We have 12 crystals that contain nitrogen and want one whose mean nearest-neighbour distance is 2.005 Å, give or take 0.010 Å. The mean nearest-neighbour distance is calculated with CP2K at the revPBE+D3(BJ) level, one crystal at a time.

For every candidate we already know the mean atomic mass, as shown in the following table.

```
candidate	mean atomic mass (u)
ZnGeN2 (R3m)	41.51
AlB2P2N (Imm2)	20.76
AlN (rock salt)	20.49
Al3SbPN (P3m1)	41.28
Si2N2O (Cmc2_1)	20.04
ZnSnN2 (P3m1)	53.03
AlGaAsN (Pmm2)	46.41
Si3N4 (Fd-3m)	20.04
BN (NiAs type)	12.41
AlN (WC type)	20.49
ZnGeN2 (P3m1)	41.51
Al2PN (R3m)	24.74
```

Earlier results for crystals that contain nitrogen show that those with a higher mean atomic mass mostly have a larger mean nearest-neighbour distance. We use this to guide our choice.

The search starts with AlB2P2N, for which we obtain 1.850 Å.

Since the value is too low, we look for a higher mean atomic mass. Al3SbPN has 41.28 u, and its result is 2.159 Å.

The result is above the target, so the next candidate should have a lower mean atomic mass. We choose Al2PN, with 24.74 u, and get 2.007 Å.

This is close enough, so this crystal is our answer after three runs.